The goal is a density of 6.055 g/cm³, within 0.020 g/cm³, for BaSrZrSnO6 (F-43m). The setting to adjust is the biaxial strain in the (001) plane, and each run uses PBEsol in VASP. Keep in mind that calculations are possible at -1.2, 0, +1.2 and +2.4 % only.

The search begins at 0 %, which gives 6.283 g/cm³.

So far the result is too high, and it is known that stretching a crystal usually lowers its density. The search therefore continues with +2.4 % and obtains 6.068 g/cm³.

With this, the result is within the tolerance and we stop after two runs.